# On the biaxial strain in the (001) plane at which Fe5Co2 (Fmmm) attains a set density

The biaxial strain in the (001) plane is to be found at which Fe5Co2 (Fmmm) has a density of 8.32 g/cm³, within 0.03 g/cm³. Calculations are done with PET-OMat-S in UPET. Only the settings -2.4, -1.2, 0, +1.2 and +2.4 % can be used for runs.

The first run is made at 0 %. Result: 8.24 g/cm³. So far the result is too low. It is known that stretching a crystal usually lowers its density. The next setting was therefore −2.4 %, which gave 8.53 g/cm³. A linear estimate from the last two runs puts the target near −0.7 %. The closest setting available is −1.2 %, which gives 8.38 g/cm³. The search ends without a match. Between −1.2 % and 0 %, which are adjacent settings, the target of 8.32 g/cm³ is crossed, but neither result is within the tolerance. Closest: −1.2 %, giving 8.38 g/cm³. By linear interpolation, the target would be reached at about −0.7 %.